The aim is to find the strain along [100] under uniaxial stress at which the mean nearest-neighbour distance of Ti3TaSi4 (Pmmm) reaches 2.580 Å, within 0.002 Å. Calculations with PET-OMat-S in UPET answer this. The search is restricted to -3, -1.5, 0, +1.5 and +3 %, since runs are possible at these settings alone.

Starting at 0 %, the calculation returns 2.597 Å. The value obtained so far was too high. It is known that stretching a crystal usually moves its atoms apart. The next run therefore used -1.5 %, on the side this points to. It gave 2.588 Å. A linear estimate puts the target at roughly -2.8 %. The nearest setting, -3 %, gives 2.579 Å. This result lies within the tolerance, so the search ends here.